**Finding the biaxial strain in the (001) plane at which Zn4Cd2Te3S3 (Cm) has the desired volume per atom**

This search concerns Zn4Cd2Te3S3 (Cm): which biaxial strain in the (001) plane brings its volume per atom to 27.20 Å³, within 0.04 Å³? Each run is a calculation with MACE-MPA-0 in MACE 0.3.16. The runs are restricted to the settings 0, +1, +2 and +3 %. Intermediate values cannot be computed.

The search begins at 0 %, with a result of 26.68 Å³. It is known that stretching a crystal usually gives it more volume. With the current value too low, this points to +2 % as the next setting, which gives 27.19 Å³. Since this is within the tolerance, the search is closed, having taken two runs in total.